# Locating a prescribed formation energy within crystals that contain gallium

Among 12 crystals that contain gallium, one with a formation energy of -0.0965 eV/atom, within 0.0200 eV/atom, is wanted. Calculations with LDA in SIESTA treat one candidate at a time. The mean nearest-neighbour distance of each candidate has been calculated before. The table that follows reports these results.

| candidate | structure | mean nearest-neighbour distance (Å) |
|---|---|---|
| Ga2In2AsN3 | Pmm2 | 2.10 |
| Ga2SbAs | P3m1 | 2.51 |
| GaSbN2 | P3m1 | 2.02 |
| Ga2In3Sb5 | R3m | 2.70 |
| GaIn6P7 | R3 | 2.47 |
| Ga2InN3 | C2/m | 2.12 |
| AlGaIn2As4 | Cm | 2.49 |
| AlGaIn2Sb4 | R3m | 2.70 |
| AlGaSbAs | R3m | 2.51 |
| ScAl2GaN4 | Cm | 1.91 |
| AlGa5Sb4As2 | Cm | 2.52 |
| AlGa4P3N2 | R3m | 2.12 |

In earlier results for crystals that contain gallium, the mean nearest-neighbour distance and the formation energy mostly rise together, so a larger mean nearest-neighbour distance points to a higher formation energy. This rule informs the choice. We begin with Ga2SbAs, which gives -0.1802 eV/atom. The result falls short of the target. We therefore turn to AlGa5Sb4As2, whose mean nearest-neighbour distance of 2.52 Å is larger. Its value is -0.1883 eV/atom. The result for AlGa5Sb4As2 moved away from the target, against the rule of thumb. The mean nearest-neighbour distance is evidently not all that counts. The search continues. The next candidate, Ga2In3Sb5, has a larger mean nearest-neighbour distance of 2.70 Å, since the last result was too low. It gives -0.0853 eV/atom. This value is close enough to the target of -0.0965 eV/atom. The search among the crystals ends here.